Screening crystals of space group R-3m for a specified bulk modulus

Exercise: which of 13 crystals of space group R-3m has a bulk modulus of 152.2 GPa, within 6.0 GPa? The bulk modulus is calculated with PBE in SIESTA 5.4.2, one candidate at a time. From earlier calculations, the candidates have the following values of mean nearest-neighbour distance.

```
candidate,mean nearest-neighbour distance (Å)
MgZnO2,2.1409
LiScF4,2.1200
Ca4Li2CdAg,3.2700
Sc2Al2InN5,2.1812
RbKH2,2.9222
Ge2SeS,2.7786
GaP,2.3233
Na2Sn2O3,2.3127
LiInSe2,2.8136
Zn2SbBr,2.8172
YInN2,2.4093
ScInN2,2.2923
Ca4Li2ZnCd,3.2547
```

Earlier results for crystals of space group R-3m show mean nearest-neighbour distance and bulk modulus mostly moving in opposite directions: a larger mean nearest-neighbour distance, a lower bulk modulus. The next candidate is chosen accordingly.

First, Ca4Li2CdAg. Its bulk modulus comes out as 26.8 GPa.

Too low, so the next pick has a smaller mean nearest-neighbour distance: YInN2, 2.4093 Å, giving 152.1 GPa.

This crystal meets the tolerance and ends the search.